The aim here is to find the biaxial strain in the (0001) plane at which WMoTe2Se2 (P-6m2) has a volume per atom of 22.76 Å³ to within 0.06 Å³. We address this with PBE+D3(BJ) in VASP. Runs are available at -1.2, 0, +1.2 and +2.4 % and at no other settings.

Beginning at 0 %, we find 21.91 Å³.

The value so far is too low. Since stretching a crystal usually gives it more volume, the next run moved to +2.4 %, which gave 22.75 Å³. That result lies within the tolerance, and no further runs were needed. The search took two runs in total.